Locating the thickness of a film with (010) faces at which InSe (Pnnm) attains a required mean nearest-neighbour distance

To identify the thickness of a film with (010) faces giving a mean nearest-neighbour distance of 2.753 Å (tolerance 0.004 Å) for InSe (Pnnm), we performed PET-MAD-S 1.6 calculations in UPET 0.3.1 at several settings. Runs are available at 5.6, 11.1, 16.7 and 22.2 Å and at no other settings.

Starting at 16.7 Å, we obtain 2.676 Å.
Since the first value is below the target and its dependence on the setting is not yet known, a second run at 5.6 Å was made. The result is 2.753 Å.
This meets the target within the tolerance, and the search is therefore complete.